We sought, among 9 crystals of four elements, a crystal with a band gap of 0.374 eV to within 0.090 eV. Candidates were calculated one after another with mBEEF using VASP. Prior to these calculations, the geometries were relaxed with HSE06.

For all candidates, the mean atomic mass is known in advance, as listed below.

```
candidate,structure,mean atomic mass (u)
La2MnCdO6,R-3,54
CuCSN,P6_3mc,30
Cu2SiSeS2,Imm2,50
Y2Cu3BiO6,C2/m,56
MgAg2GeTe4,I-42m,103
GaInAg2O4,P2/m,58
ZnHg2PbTe4,R3m,148
ZnSnAsP,P-4,72
ZnSnAsP,I2_12_12_1,72
```

The choice of candidates was guided by earlier results for crystals of four elements, in which a higher mean atomic mass mostly goes with a smaller band gap.

The calculation for ZnSnAsP (P-4), taken first, gives 0.742 eV.

To lower the result, we selected a crystal with a higher mean atomic mass: MgAg2GeTe4, at 103 u. Its calculation yields 0.353 eV.

The result lies within the tolerance, and this crystal is therefore the one sought.